Exercise: a search through sheets that contain phosphorus for a chosen minimum direct gap

Which of 9 sheets that contain phosphorus has a minimum direct gap of 3.29 eV, within 0.04 eV? We calculate the minimum direct gap with r2SCAN+D3(BJ) in VASP, one candidate at a time. The table below lists the mean nearest-neighbour distance for each candidate, taken from earlier calculations.

```
candidate	form	mean nearest-neighbour distance (Å)
Zn2PBr	2 layers	2.3529
ZrTiP2Cl2	single layer	2.4832
CdPSe3	2 layers	2.3159
AgSbP2Se6	single layer	2.3259
B4PN3	5 layers	1.5088
AgBiPCl	single layer	2.6235
AgBiP2Se6	2 layers	2.3249
Pd3P2S8	2 layers	2.0989
SiP2	2 layers	2.2405
```

Earlier results tell us something useful here: among sheets that contain phosphorus, the minimum direct gap is mostly smaller when the mean nearest-neighbour distance is larger. The choice of candidates follows this trend.

First we calculate CdPSe3 and obtain 2.08 eV.

The value is too low, so we choose Pd3P2S8, which has a smaller mean nearest-neighbour distance of 2.0989 Å. The calculation gives 2.00 eV.

Unexpectedly, Pd3P2S8 lands further from the target than before. The mean nearest-neighbour distance alone does not decide the result. We keep searching. Since we are below the target, we move to a smaller mean nearest-neighbour distance and try B4PN3, with a mean nearest-neighbour distance of 1.5088 Å. This gives 3.31 eV.

That meets the target of 3.29 eV within the tolerance, so this is the crystal we wanted.